Here the search runs over 9 films with (100) faces, seeking an ionisation energy of 6.8 eV within 0.1 eV. We compute one candidate at a time, with PBE in VASP.

For reference, the table below lists the mean nearest-neighbour distance of every candidate, taken from earlier calculations.

| candidate | crystal structure | film | mean nearest-neighbour distance (Å) |
|---|---|---|---|
| Al2GaSb2As(100) | Imm2 | 4.3 Å | 2.512 |
| Sc5InN6(100) | C2/m | 6.8 Å | 2.229 |
| Al6Sb2AsP3(100) | C2 | 6.1 Å | 2.422 |
| CdPbTe2(100) | Pmn2_1 | 4.6 Å | 2.988 |
| Al2O3(100) | C2/m | 17.4 Å | 1.801 |
| LuTiClO3(100) | C2/m | 14.3 Å | 2.043 |
| Na2HgO2(100) | I4/mmm | 3.5 Å | 2.069 |
| RuTeSe(100) | Pmn2_1 | 9.9 Å | 2.478 |
| HfTiO4(100) | C2/m | 15.4 Å | 1.955 |

The choice is guided by what earlier results show for films with (100) faces, namely that a larger mean nearest-neighbour distance mostly comes with a lower ionisation energy.

For the first candidate, HfTiO4(100), the calculation gives 6.0 eV. The result lies below the target. We therefore move to Al2O3(100), with a smaller mean nearest-neighbour distance of 1.801 Å, and obtain 6.8 eV. That matches 6.8 eV within the tolerance, so this crystal is the one sought, found after two runs.